A target band gap among crystals of 5 elements

The goal is to find, among 13 crystals of 5 elements, a crystal whose band gap is 2.2 eV to within 0.2 eV. The band gap was computed with r2SCAN+D3(BJ)-ATM in the unnamed code, candidate by candidate.

From earlier calculations we already know the formation energy of every candidate:

```
candidate,structure,formation energy (eV/atom)
H2C6S2I2O,P-1,0.0210
BaSrZrHfO6,P4_2/mmc,-3.6417
Cd2Bi2BrClO4,Pm,-1.3841
MgZn3SiSnO8,R3m,-2.1097
CuH12C4I2N20,P4nc,0.0070
GaIn3Sb2AsP,Pm,-0.2656
TeH2C6S2I2,P-1,0.2322
Zn3Al3Sb2AsSe3,Cm,-0.5752
Sc3Al3Ga5BN12,P31m,-1.1436
Zn3Ga3Sb2AsS3,Cm,-0.5618
YScTaNbO8,P2,-3.4703
H5SeC9ClO,P-1,-0.1317
Cs4GeSnI11Cl,Cm,-1.2836
```

The earlier results for crystals of 5 elements point to a trend: a higher formation energy mostly goes along with a smaller band gap. That's what guides the choice here. Starting with Cs4GeSnI11Cl, the calculated band gap is 0.1 eV. The value falls short, so the search moves to a lower formation energy. YScTaNbO8, with -3.4703 eV/atom, comes out at 4.2 eV. Drawing a straight line through the previous two points, the target should be near a formation energy of -2.4036 eV/atom. The nearest remaining candidate is MgZn3SiSnO8, at -2.1097 eV/atom, which gives 2.3 eV. It's within the tolerance, so this is the one. Total: three runs.